The aim was to find which of 12 crystals of space group R3m that contain phosphorus had a longitudinal speed of sound of 6.0 km/s, within 0.1 km/s. The longitudinal speed of sound was calculated with PET-OMat-S in UPET, one candidate at a time. The table below gave the known mean atomic mass of each candidate.

```
candidate,mean atomic mass (u)
AlGa3Sb3P,79.1
ZnPtP2,80.6
Al2Ga3As4P,59.4
AlGa4Sb3P2,73.3
In4Sb2PN,93.5
Al3GaSb3P,68.4
Al2In5Sb2P5,73.3
Ga5Sb2P3,68.5
Al3B2P5,25.7
GaIn4Sb3P2,95.6
Al7As6P,47.8
Al4SbAsP2,45.8
```

Since earlier results for crystals of space group R3m that contain phosphorus had mostly paired a higher mean atomic mass with a lower longitudinal speed of sound, this relation was used to pick the next candidate.

The search started with In4Sb2PN, for which the result was 3.2 km/s. A result that low called for a lower mean atomic mass. The next candidate, Al7As6P, with a mean atomic mass of 47.8 u, gave 6.0 km/s. The result matched the target of 6.0 km/s within the tolerance, so this crystal was the one sought.